This study addressed the biaxial strain in the (0001) plane required for a minimum direct gap of 2.567 eV in Al2GaN3 (P3m1), within 0.020 eV. The minimum direct gap was calculated with PBEsol using PySCF 2.15.1. The crystal structures had been relaxed with PBE before these calculations. Only the settings 0, +1, +2 and +3 % were available for the calculations.

The starting point was 0 %, with a result of 2.716 eV. An extreme setting was used first, and its result was too high. This left settings on one side only. Of these, +1 % was calculated next, with a result of 2.643 eV. Drawing a straight line through the last two points gave an estimate of about +2.0 %. The nearest available setting was +2 %, which gave 2.556 eV. This value fell within the tolerance, so the search was concluded after three runs.